The aim is to find the share of S replaced by Se at which HfS2 (single layer) has a band gap of 1.386 eV, to within 0.010 eV. The runs use r2SCAN in VASP. Before the calculations, each structure was relaxed with PBEsol. The choice is limited to 0, 16.7, 83.3 and 100 %. Settings in between can't be run.

We start at 16.7 % and get 1.349 eV.
The value is below the target. To see which way the setting acts, we try 100 % and get 1.185 eV.
Since the last step led away from the target, the next run is at 0 %, on the opposite side. It gives 1.408 eV.
Between 0 % and 16.7 % there are no other settings, and the target of 1.386 eV lies between their results. Neither result is within the tolerance, so no setting fits. The best we have is 0 %, giving 1.408 eV. A linear estimate places the target near 6 %.

The table below lists every run so far, earliest first.

\begin{tabular}{lr}
\hline
share replaced (\%) & band gap (eV) \\
\hline
16.7 & 1.349 \\
100 & 1.185 \\
0 & 1.408 \\
\hline
\end{tabular}